EAM calculations with LAMMPS locate the pressure giving NiCu (R-3m) a lattice parameter c of 12.45 Å (tolerance 0.01 Å). Calculations are available only at 0, 1.5, 3 and 4.5 GPa.

We begin at 0 GPa and obtain 12.55 Å. The result so far is too high. Given that pressure usually shortens the lattice parameters, 1.5 GPa is run next and yields 12.51 Å. Moving further in the same direction, to 3 GPa, yields 12.48 Å. The last two results, joined by a straight line, meet the target near 4.5 GPa. At 4.5 GPa, the closest available setting, the value is 12.45 Å. This meets the target of 12.45 Å within tolerance, ending the search after four runs.